We want to find the strain along [100] under uniaxial stress at which GaIn3Sb3As (Cm) has a mean nearest-neighbour distance of 2.700 Å, to within 0.001 Å, using PET-OMat-S calculations in UPET. Calculations are available only at the following settings: -1.5, -0.75, 0, +0.75 and +1.5 %.

The first run, at 0 %, gives 2.696 Å. With the result too low, we can rely on a simple physical fact: stretching a crystal usually moves its atoms apart. The setting that this suggests next is +1.5 %, and it gives 2.704 Å. A straight line through the last two runs reaches the target at about +0.75 %. The nearest available setting is +0.75 %, which gives 2.700 Å. This is close enough to 2.700 Å to end the search, which took three runs in total.

To summarise the procedure, the runs are set out below in the order in which they were carried out.

```
strain (%)  mean nearest-neighbour distance (Å)
0                                         2.696
1.5                                       2.704
0.75                                      2.700
```